We looked for the share of Si replaced by Ge at which the mean nearest-neighbour distance of SiO2 (P6_3/mmc) comes to 1.626 Å, give or take 0.004 Å. All runs were done with revPBE+D3(BJ) in VASP. The available runs cover 0, 25, 50, 75 and 100 %, and nothing in between or beyond.

A first calculation at 100 % comes out at 1.752 Å. An extreme setting was tried first. The value there is too high. Only one direction is left open. Setting 75 % is run next. It yields 1.692 Å. A straight line through the last two runs reaches the target at about 48 %. The nearest available setting is 50 %, which gives 1.638 Å. Right direction, too small a step. A run further along, at 25 %, comes out at 1.624 Å. It is within the tolerance, so the search is done after four runs. For exactly 1.626 Å, interpolation between the runs suggests about 28.6 %.

All runs mentioned so far are collected below, in the order they were carried out.

| share replaced (%) | mean nearest-neighbour distance (Å) |
|---|---|
| 100 | 1.752 |
| 75 | 1.692 |
| 50 | 1.638 |
| 25 | 1.624 |